# Tuning the electron affinity of Ba3ZnN2O (P4/mmm) through the thickness of a film with (110) faces

We searched for the thickness of a film with (110) faces that gave Ba3ZnN2O (P4/mmm) an electron affinity of 1.793 eV, within 0.030 eV. The calculations used r2SCAN+SOC in the unnamed plane-wave code. We could run the calculations at 5.7, 8.6, 11.5 and 14.4 Å and at no other settings.

First we tried 8.6 Å. That gave 1.627 eV. That was too low. One run did not show which way to go, so we tried 11.5 Å. It gave 1.663 eV.

The direction was right and the step too short. So we tried 14.4 Å, further on. The value was 1.801 eV. The result was close enough to the target of 1.793 eV. The search ended after three runs.